To find which of 11 crystals that contain aluminium reaches a Young's modulus of 90.90 GPa, to within 10.00 GPa, the candidates go through PET-OMat-S+D3(BJ) calculations in UPET 0.3.1 one at a time.

Earlier calculations supply one number per candidate, the mean nearest-neighbour distance:

```
candidate,structure,mean nearest-neighbour distance (Å)
Al2GaSbP2,I-4m2,2.43
Al2Ga9InN12,P31m,1.94
Y2VAlO7,Cm,1.84
Sc6AlInN8,Pmmm,2.17
AlGaInSb3,Pm,2.69
Y2ScAlN4,I4/mmm,2.26
YAlInN3,P2_1,2.00
AlGaIn2Sb4,P-4m2,2.72
AlN,wurtzite,1.89
Al2SbAs,R3m,2.51
Al2TeSe,P3m1,2.55
```

The search is guided by earlier results for crystals that contain aluminium, in which a larger mean nearest-neighbour distance usually came with a lower Young's modulus. For Sc6AlInN8, the first candidate, the result is 346.61 GPa. That is too high, so the next candidate should have a larger mean nearest-neighbour distance: AlGaIn2Sb4, at 2.72 Å. It gives 55.09 GPa. A straight-line estimate from the last two runs calls for a mean nearest-neighbour distance of around 2.65 Å. Next comes AlGaInSb3, the nearest remaining candidate at 2.69 Å, which gives 61.35 GPa. Since the result is too low, the search turns to Al2TeSe, whose mean nearest-neighbour distance is smaller at 2.55 Å. Its result is 32.72 GPa. The value for Al2TeSe moves the wrong way, showing that more than mean nearest-neighbour distance matters. The search carries on. Since the result is too low, the search turns to Al2GaSbP2, whose mean nearest-neighbour distance is smaller at 2.43 Å. Its result is 93.55 GPa. The value lies within the tolerance, which makes this crystal the answer to the search.